### Screening crystals of space group I4/mmm that contain copper by mean nearest-neighbour distance

We have been working through 12 crystals of space group I4/mmm that contain copper to find one with a mean nearest-neighbour distance of 2.5235 Å, within 0.0070 Å, by calculating the mean nearest-neighbour distance of each candidate in turn with EAM in LAMMPS.

Below, each candidate appears with its mean atomic mass, which was available from the outset.

```
candidate  mean atomic mass (u)
Cu3Pd                        74
Cu4Ag3                       83
CoCu2Ag                      73
Cu2AgAu                     108
Co2NiCu                      60
Al6CuPt2                     68
Ni3Cu4                       61
Cu2Pb                       111
CuPt8                       180
Cu3Pd5                       90
NiCu2                        62
CuPt3                       162
```

For crystals of space group I4/mmm that contain copper, previous results indicate that the mean nearest-neighbour distance tends to be larger where the mean atomic mass is higher, and the choice of the next candidate followed this trend. For Cu3Pd, the first candidate, the mean nearest-neighbour distance turned out to be 2.6138 Å. The result was too high. We therefore chose a candidate with a lower mean atomic mass, Co2NiCu with 60 u, and obtained 2.5131 Å. A linear estimate from the latest two points places the target at a mean atomic mass of about 61 u, and Ni3Cu4, whose mean atomic mass of 61 u is closest among those left, gave 2.5206 Å. That matches the target of 2.5235 Å, and the search was complete.